### Choosing the share of Cs replaced by Rb that gives CsCl (CsCl type) a wanted longitudinal speed of sound

This search concerns CsCl (CsCl type) and its longitudinal speed of sound. The target is 2.78 km/s, with a tolerance of 0.02 km/s. The setting to vary is the share of Cs replaced by Rb, and the runs use PET-OMAD-S in UPET 0.3.1. We can run calculations at the following settings only: 0, 33.3, 66.7 and 100 %.

At 33.3 %, the first run gives 2.86 km/s. This value is too high. One run does not show which way to go. A second run is therefore made at 100 %. It gives 3.19 km/s. That step led away from the target. The next setting, 0 %, lies on the other side. It yields 2.77 km/s. This value is close enough to 2.78 km/s. The search ends after three runs. By interpolation, the setting for exactly 2.78 km/s is about 3.7 %.

The runs described above are summarized in the next table. Their order is the order in which they were made.

\begin{tabular}{lr}
\hline
share replaced (\%) & longitudinal speed of sound (km/s) \\
\hline
33.3 & 2.86 \\
100 & 3.19 \\
0 & 2.77 \\
\hline
\end{tabular}